The target is a maximum zone-centre phonon frequency without LO shift of 426.03 cm⁻¹, within 7.00 cm⁻¹, and the candidates are 10 crystals that contain carbon. Calculations with r2SCAN in the unnamed plane-wave code are run for one of them at a time. The following table lists the volume per atom for each candidate, taken from earlier calculations.

| candidate | volume per atom (Å³) |
|---|---|
| GeSn4C3 (P-43m) | 18.9 |
| Mg2ZnC3N6 (C2/m) | 10.8 |
| HfTi2C2N (P-3m1) | 10.7 |
| Nb2W2C3 (I4/mmm) | 12.0 |
| ZrHfC2 (R-3m) | 12.8 |
| Zr2HfCN2 (I4/mmm) | 12.2 |
| HfTa3C4 (I4/mmm) | 11.4 |
| Zr2MoC2N (P3m1) | 11.9 |
| TiTa3Al2C2 (P3m1) | 14.1 |
| Sn7C (P-43m) | 29.7 |

We are guided by earlier results for crystals that contain carbon, in which those with a larger volume per atom mostly show a lower maximum zone-centre phonon frequency without LO shift. The search begins with TiTa3Al2C2, whose maximum zone-centre phonon frequency without LO shift turns out to be 671.40 cm⁻¹. That is too high, so we turn to a crystal with a larger volume per atom: GeSn4C3, whose volume per atom is 18.9 Å³. It gives 527.49 cm⁻¹. Too high. The next candidate, Sn7C, has a larger volume per atom of 29.7 Å³ and gives 426.52 cm⁻¹. This is the crystal we were looking for, and the search ends here.